To find a crystal with a mean nearest-neighbour distance of 2.9289 Å within 0.0200 Å among 8 crystals of the CdI2 type that contain chlorine, candidates are calculated one after another with rev-vdW-DF2 in VASP.

Known values of mean atomic mass for the candidates are as follows.

```json
[
  {"candidate": "CdCl2", "mean atomic mass (u)": 61},
  {"candidate": "MnCl2", "mean atomic mass (u)": 42},
  {"candidate": "SnCl2", "mean atomic mass (u)": 63},
  {"candidate": "FeCl2", "mean atomic mass (u)": 42},
  {"candidate": "BeCl2", "mean atomic mass (u)": 27},
  {"candidate": "MgCl2", "mean atomic mass (u)": 32},
  {"candidate": "ZnCl2", "mean atomic mass (u)": 45},
  {"candidate": "PbCl2", "mean atomic mass (u)": 93}
]
```

Earlier results for crystals of the CdI2 type that contain chlorine show that those with a higher mean atomic mass mostly have a larger mean nearest-neighbour distance, and this guides the choice of candidates.

1. The first candidate is ZnCl2, with a mean nearest-neighbour distance of 2.4733 Å.
2. The value is too low, which points to a higher mean atomic mass. The next candidate, PbCl2 at 93 u, gives 2.9211 Å.

The search therefore ends here, with this crystal as the one sought.